The task is to find, among 13 crystals of space group Imm2, a crystal whose minimum direct gap is 1.9 eV within 0.1 eV. I run rSCAN in VASP 6.6.1 for one candidate after another. For each candidate, the volume per atom is known from earlier work, and I collect the values in the following table.

\begin{tabular}{lr}
\hline
candidate & volume per atom (Å³) \\
\hline
SiGe & 21.4 \\
AlGa2As3 & 22.8 \\
P3N5 & 9.3 \\
ScAlInN3 & 10.8 \\
YAlInN3 & 11.9 \\
AlGa2P3 & 20.3 \\
Al2GaSbP2 & 23.0 \\
Ga7As2P3N2 & 18.0 \\
Al2GaAsP2 & 21.2 \\
Zn5TeSeS3 & 21.8 \\
BaSrZr2O6 & 14.4 \\
AlGa2Sb3 & 29.1 \\
AlGa2N3 & 11.0 \\
\hline
\end{tabular}

Earlier results for crystals of space group Imm2 show that those with a larger volume per atom mostly have a smaller minimum direct gap. I use this to choose the next candidate.

The first candidate is AlGa2N3, and its minimum direct gap comes out as 3.0 eV. I need a lower value, so I go to a crystal with a larger volume per atom. For BaSrZr2O6, with 14.4 Å³, I get 4.1 eV. The rule of thumb fails for BaSrZr2O6, whose result moved away from the target. Clearly volume per atom does not decide everything. I continue. I need a lower value, so I go to a crystal with a larger volume per atom. For Al2GaSbP2, with 23.0 Å³, I get 1.1 eV. A straight line through the last two results puts the target at a volume per atom of about 20.7 Å³. Of the candidates left, AlGa2P3 comes nearest (20.3 Å³), and it gives 2.3 eV. I draw a straight line through the last two points and read off a volume per atom of about 21.2 Å³. Among those left, Al2GaAsP2 (21.2 Å³) is nearest, and I get 2.0 eV. It matches the target of 1.9 eV within the tolerance, so this is the crystal I was looking for.